For VWSi4 (C2/m), the biaxial strain in the (001) plane is varied until the calculated volume per atom equals 13.64 Å³ within 0.03 Å³. All runs use PBE in VASP 6.6.1. Only the following settings can be evaluated: 0, +1, +2 and +3 %.

At 0 %, the initial run gives 13.27 Å³. With the result too low, the next setting is chosen on the side indicated by physics: stretching a crystal usually gives it more volume. The run at +1 % returns 13.45 Å³. The linear estimate based on the last two runs is approximately +2.1 %. The closest setting that can be used is +2 %, and it yields 13.64 Å³. This satisfies the tolerance, and the search is concluded.